## Which of the crystals that contain samarium has the wanted volume per atom

Question: which of 12 crystals that contain samarium has a volume per atom of 18.1 Å³, within 0.3 Å³? The volume per atom is calculated with PBE in VASP 6.6.1, one candidate at a time. Each candidate's mean atomic mass, known in advance, is given below.

| candidate | structure | mean atomic mass (u) |
|---|---|---|
| SmFe2SiB | Cmcm | 60.19 |
| Sm2TbMn2Ge3 | Cmcm | 98.43 |
| PrSmCo17 | R3m | 68.06 |
| SmYCo17 | R3m | 65.32 |
| SmCo4B | P6/mmm | 66.15 |
| SmHoCo4P4 | P4/mmm | 67.49 |
| Sm3Zn2Co6 | Im-3m | 85.04 |
| SmVP4 | Pbam | 54.20 |
| SmMn2Pd9 | R-3m | 101.50 |
| Sm11In9Ni4 | Cmmm | 121.75 |
| Sm4V4Pd8C | P4/mmm | 98.15 |
| Sm2Fe17B3 | R-3m | 58.30 |

In earlier results for crystals that contain samarium, mean atomic masses and volumes per atom mostly rise together. A higher mean atomic mass thus suggests a larger volume per atom. Starting with SmCo4B, the calculation gives 12.6 Å³. Too low, so next a crystal with a higher mean atomic mass: Sm4V4Pd8C, at 98.15 u. It gives 18.1 Å³. This crystal meets the target 18.1 Å³, and the search ends.